**Search among crystals that contain tellurium for a given Young's modulus**

Target Young's modulus: 49.78 GPa, within 1.00 GPa. Candidates: 10 crystals that contain tellurium. Calculated one by one, PET-MAD-S 1.6+D3(BJ), UPET.

Volume per atom of the candidates, from earlier calculations:

\begin{tabular}{lrr}
\hline
candidate & structure & volume per atom (Å³) \\
\hline
LiIn3P2Te2 & P-4m2 & 28.448 \\
MgZn2CdTeS3 & Pmm2 & 23.399 \\
Mg3CdTe2SeS & Pmm2 & 28.828 \\
Cd3Hg2Te5 & R3m & 34.651 \\
Cd2Cu3AgGe2Te8 & C2 & 28.977 \\
BiSb3Te4Se2 & Cm & 31.416 \\
WMoTe2Se2 & Pmn2\_1 & 23.279 \\
BiAs3Te5Se & Cm & 29.475 \\
ScSbTeSe2 & P2/m & 27.400 \\
CdHg4Te5 & R3m & 34.790 \\
\hline
\end{tabular}

Earlier results on crystals that contain tellurium: as the volume per atom rises, the Young's modulus mostly falls. A larger volume per atom usually means a lower Young's modulus. This guides which candidate to try.

CdHg4Te5 first. Result: 25.75 GPa.

Too low a result points to a smaller volume per atom, and LiIn3P2Te2, at 28.448 Å³, is calculated next, yielding 50.14 GPa.

The crystal we looked for is found. The search ends.